### Selection of a crystal with a given volume per atom from crystals that contain lithium

It is to be determined which of 12 crystals that contain lithium reaches a volume per atom of 11.8 Å³, with a tolerance of 0.1 Å³. The calculations are run one candidate at a time in VASP 6.6.1, with PBE+U. The table below gives the known mean atomic mass of every candidate.

| candidate | mean atomic mass (u) |
|---|---|
| Li3CrB2O6 (P2_1/c) | 15.87 |
| LiVSeO4 (Pnma) | 28.69 |
| Li4Fe2OF8 (Cc) | 20.50 |
| Li2VOF5 (P3_1) | 19.53 |
| Li2V3MnO10 (Pm) | 23.85 |
| NaLiCrO3 (P1) | 21.65 |
| Li2Fe3WO8 (Cc) | 35.23 |
| LiGdPt6O8 (Pm-3) | 91.42 |
| Sr2LiFe3O6 (Fmmm) | 37.14 |
| LiZrNiO4 (Pmc2_1) | 31.55 |
| Li4CrF7 (F-43m) | 17.73 |
| Li2EuGaF7 (Imma) | 33.50 |

The candidates were chosen with the help of a trend seen in earlier results for crystals that contain lithium: where the mean atomic mass is higher, the volume per atom is mostly larger as well.

Li2EuGaF7 is calculated first, and its volume per atom comes out as 12.7 Å³. The result is above the target. Li4Fe2OF8, whose mean atomic mass is lower (20.50 u), is calculated next, and 10.5 Å³ is obtained. Following a straight line through the last two results, a mean atomic mass of about 28.18 u should fit. LiVSeO4, with 28.69 u, is the nearest remaining and gives 11.9 Å³. With this, the sought crystal is found, and no further candidates were calculated.